At which strain along [111] under uniaxial stress does the transverse strain of ScN (rock salt) come to -0.39 %, within 0.04 %? We answer this with calculations using LDA in VASP 6.6.1. Calculations were possible only at -2, -1, +1 and +2 %.

The first run, at -2 %, gives 0.42 %. The value so far is too high. Since a crystal that is stretched in one direction usually shrinks across it, the next setting should lie on the side that corrects this, so we try -1 %, which gives 0.20 %. Drawing a straight line through the last two results, we expect the target at about +1.7 %. The nearest setting we can use is +2 %. It gives -0.37 %. With this result inside the tolerance, we can stop the search.